For ZnSiN2 (P3m1), we look for the strain along [0001] under uniaxial stress at which the band gap comes to 0.63 eV, within 0.01 eV. Each run is a calculation with PBE in VASP. Calculations are available only at the following settings: -1, 0, +1 and +2 %.

The search begins at 0 %, where the result is 0.61 eV.

This is too low, and a single run does not show which way to go. So a second run is made at −1 %. It gives 0.63 eV. This is within the tolerance of the target, so the search ends here.